At which strain along [0001] under uniaxial stress does the band gap of ZnSe (wurtzite) reach 2.666 eV, within 0.007 eV? Calculations with mBJ in VASP 6.6.1 answer this. The geometry of each crystal was taken from a previous relaxation with PBE. The available settings are -0.8, 0, +0.8 and +1.6 %, and no other values can be run.

The first run, at -0.8 %, gives 2.744 eV. Next comes +0.8 %, which gives 2.661 eV. It is chosen because the first run, made at the extreme setting, gave a value that was too high, so only settings on the opposite side are left to try. This meets the target of 2.666 eV within the tolerance, and the search ends. If we interpolate between the runs, exactly 2.666 eV corresponds to about +0.704 %.